For YAlO3 (R-3c), the shear strain between [0001] and [1-100] is sought at which the minimum direct gap comes to 6.737 eV within 0.020 eV. The runs use HSE06@PBE in GPAW 26.7.0. The geometries used here had been relaxed with PBEsol. Calculations are available only at the following settings: 0, +1.12, +2.25 and +3.38 %.

Starting at 0 %, the value comes out as 7.077 eV.

Because the first setting lay at the limit of the range and the value came out too high, only one side is left to search. The run at +1.12 % gives 6.976 eV.

The last two runs, joined by a straight line, meet the target at about +3.8 %. The run at +3.38 %, the nearest available, gives 6.751 eV.

The result meets the target of 6.737 eV within the tolerance, so no further run is needed. The search took three runs.